### Finding the pressure that gives TaNb4N5 (R-3m) the mean nearest-neighbour distance we want

Which pressure gives TaNb4N5 (R-3m) a mean nearest-neighbour distance of 2.1525 Å, to within 0.0010 Å? We find out by calculating with PBEsol in VASP. We can only run calculations at 0, 4, 8, 12 and 16 GPa, so those are the settings we have to work with.

Our first try is at 12 GPa, and it comes out at 2.1593 Å.

Right now we are too high. Here the physics helps: pressure usually brings the atoms closer together. That points us to 16 GPa, which gives 2.1523 Å.

We are within the tolerance now, so we can stop. In total it takes two runs.